On the strain along [11-20] under uniaxial stress required for a prescribed density of Se (P3_121)

Calculations with r2SCAN+D3(BJ) in GPAW are used to find the strain along [11-20] under uniaxial stress at which the density of Se (P3_121) is 4.93 g/cm³, within 0.01 g/cm³. Calculations can be carried out only at 0, +1.5, +3 and +4.5 %.

The initial run is made at +4.5 % and yields 4.84 g/cm³.
The current value is too low. It is known that stretching a crystal usually lowers its density. The search therefore moves to +1.5 %, which yields 4.90 g/cm³.
A straight line through the last two runs reaches the target at about 0.0 %. The nearest available setting, 0 %, gives 4.93 g/cm³.
With this result inside the tolerance, the search ends.